Solution: choosing the share of Ta replaced by Sb that gives TaMoS4 (P-6m2) its wanted lattice parameter a

Using PBE+D3(BJ) in the unnamed plane-wave code, runs at several settings of share of Ta replaced by Sb are made until the lattice parameter a of TaMoS4 (P-6m2) lies within 0.0020 Å of 3.2288 Å. At settings other than 0, 8.33, 14.29 and 25 %, no runs are possible.

A first calculation at 14.29 % yields 3.2458 Å. The result lies above the target. To find the direction, a second run is made at 0 %: 3.2281 Å. This is within the tolerance, so the search ends here.